Which of 10 crystals with the rock-salt structure has a minimum direct gap of 2.11 eV, within 0.10 eV? To find out, the minimum direct gap was calculated for one candidate after another with PBE+SOC in FLEUR MaX-R8.1. Prior to the calculations reported here, each structure was relaxed with PBEsol. For each candidate, the known mean atomic mass is shown in the table below.

```
candidate  mean atomic mass (u)
KBr                       59.50
SrS                       59.84
RbBr                      82.69
TlCl                     119.91
TlBr                     142.14
AlN                       20.49
TlI                      165.64
GaN                       41.87
PbTe                     167.40
CsBr                     106.41
```

In earlier results for crystals with the rock-salt structure, the mean atomic mass and the minimum direct gap mostly move in opposite directions, with a higher mean atomic mass going with a smaller minimum direct gap, and this guided the choice.

The calculation for RbBr, the first candidate, gives 4.21 eV.

Since the result is too high, I moved to TlBr, whose mean atomic mass is higher at 142.14 u, and this gives 1.84 eV.

A linear estimate based on the last two results suggests a mean atomic mass of about 135.37 u. Of the remaining crystals, TlCl (119.91 u) lies nearest to this, and its result is 2.13 eV.

Since this is within the tolerance, the search ended here with the crystal that was being looked for, having needed three runs.